**Determination of the biaxial strain in the (10-10) plane that yields a target mean nearest-neighbour distance in AlGaO3 (R3c)**

For AlGaO3 (R3c), the biaxial strain in the (10-10) plane is sought that yields a mean nearest-neighbour distance of 1.8681 Å, with a tolerance of 0.0010 Å. Answers are obtained from PBEsol calculations carried out with VASP 6.6.1. Runs could be performed exclusively at -1.5, -0.75, 0, +0.75 and +1.5 %, and no intermediate settings were considered.

The first run, at 0 %, gives 1.8852 Å. The current value is too high. As stretching a crystal usually moves its atoms apart, the appropriate next setting is -1.5 %, for which the calculation returned 1.8688 Å. The result agrees with the target of 1.8681 Å within the tolerance, which concludes the search.